### Biaxial strain in the (0001) plane required for a target minimum direct gap in YAlO3 (R32)

The task is to find the biaxial strain in the (0001) plane at which the minimum direct gap of YAlO3 (R32) reaches 4.5 eV, within 0.1 eV. This is determined by calculations with r2SCAN in GPAW 26.7.0. Permitted settings for the runs: -2, -1, 0, +1 and +2 %.

Run 1 at 0 % gives 5.0 eV.

This is above the target. Since one run does not show which direction to take, a second run is made at +2 %. It gives 4.5 eV. This meets the target of 4.5 eV within the tolerance, and the search stops here.